Finding the pressure at which Mn2Fe2CoNi3 (P4mm) reaches a target density

At which pressure does the density of Mn2Fe2CoNi3 (P4mm) come to 9.58 g/cm³, within 0.06 g/cm³? This was determined from PBEsol calculations in VASP. Within this study, runs can be made at 0, 5, 10 and 20 GPa and at no other setting.

We started at 0 GPa, which gives 9.06 g/cm³. At this stage the result was too low. It is known that pressure raises the density, so 5 GPa was chosen next, giving 9.26 g/cm³.

At 10 GPa, the setting closest to the linear estimate of 13.0 GPa, the result is 9.45 g/cm³. The last step went in the right direction but not far enough, so we continued to 20 GPa, which gives 9.77 g/cm³. Neither 10 GPa nor 20 GPa, which are neighbouring settings, gives a result within the tolerance, although the target of 9.58 g/cm³ lies between their values. The closest result is that of 10 GPa, namely 9.45 g/cm³. A linear estimate between the two points gives about 14.1 GPa.